This search addresses the pressure at which MgGeN2 (R3m) attains a lattice parameter a of 3.131 Å (tolerance 0.005 Å), using SIESTA at the PBEsol+D3(BJ) level. Runs could be performed at 0, 5, 10 and 15 GPa only.

An initial run at 5 GPa yields 3.165 Å. The value obtained so far was too high. Since pressure usually shortens the lattice parameters, the search was moved to 10 GPa, where 3.133 Å was obtained. With this value, the target of 3.131 Å is reached within the tolerance after two runs, and the search was stopped.